# Finding a crystal with a target effective hole mass among crystals that contain titanium

We want to find, among 13 crystals that contain titanium, one with an effective hole mass of 1.90 mₑ (within 0.05 mₑ). Each candidate is calculated in turn using LDA in GPAW 26.7.0.

From earlier calculations, the band gap of each candidate is already known:

| candidate | structure | band gap (eV) |
|---|---|---|
| TiSiC2 | P-4m2 | 0.30 |
| TiSi3C4 | P3m1 | 1.05 |
| BaSr2Ti3O9 | P-3m1 | 1.82 |
| TiSO | P2_13 | 1.20 |
| Mg2TiGeO6 | R3 | 3.30 |
| Sr2HfTiO6 | I4/m | 2.80 |
| ZrTiO4 | I-4m2 | 2.29 |
| TiRhSb | half-Heusler | 0.74 |
| HfTiPb2O6 | I4/m | 2.03 |
| TiGeO4 | Cmmm | 1.22 |
| TiPbBi2O6 | R3 | 1.87 |
| TiNiGe | half-Heusler | 0.70 |
| ZrTiO4 | Cmmm | 2.15 |

To choose the next candidate, it helps that for crystals that contain titanium a larger band gap has mostly gone with a larger effective hole mass in earlier results.

First up is TiSiC2, and its effective hole mass is 1.15 mₑ.

That falls short, so the next candidate is TiSO, with a larger band gap of 1.20 eV. Its result is 0.63 mₑ.

The result for TiSO moved away from the target, against the rule of thumb, so the band gap is not the only thing that matters here. Since the result is too low, I moved to a crystal with a larger band gap, namely Sr2HfTiO6 (2.80 eV), which gives 1.91 mₑ.

This crystal matches the target within tolerance, which ends the search.